Pressure as a means of setting the lattice parameter a of V2CdO6 (Fm-3m)

The aim is to find the pressure that brings the lattice parameter a of V2CdO6 (Fm-3m) to 7.43 Å with a tolerance of 0.01 Å. Calculations are carried out at the PBE level in GPAW 26.7.0. The settings considered here are limited to 0, 5, 10, 15 and 20 GPa.

Starting at 0 GPa, we obtain 7.49 Å.

The result to date is too high. It is established that pressure usually shortens the lattice parameters, so the search continues with 10 GPa, for which a value of 7.37 Å is obtained.

A straight line through the last two runs reaches the target at approximately 5.0 GPa. The nearest available setting, 5 GPa, gives 7.43 Å.

Agreement with 7.43 Å is thus achieved within the tolerance, concluding the search after three runs.